The biaxial strain in the (0001) plane at which MoN (P6_3mc) reaches a set mean nearest-neighbour distance

The target is a mean nearest-neighbour distance of 2.165 Å for MoN (P6_3mc), with a tolerance of 0.001 Å. The setting varied is the biaxial strain in the (0001) plane. Each run uses PET-MAD-S 1.6 in UPET. Calculations are available only at -1.2, 0, +1.2 and +2.4 %.

The search starts at 0 %. The result is 2.162 Å. A result that is too low calls for a change of setting. The change is chosen because stretching a crystal usually moves its atoms apart. +2.4 % is taken next. It yields 2.169 Å. A linear estimate gives about +1.0 %. The run is made at +1.2 %, as close as the settings allow. The result is 2.165 Å. The tolerance is met. The search took three runs in total.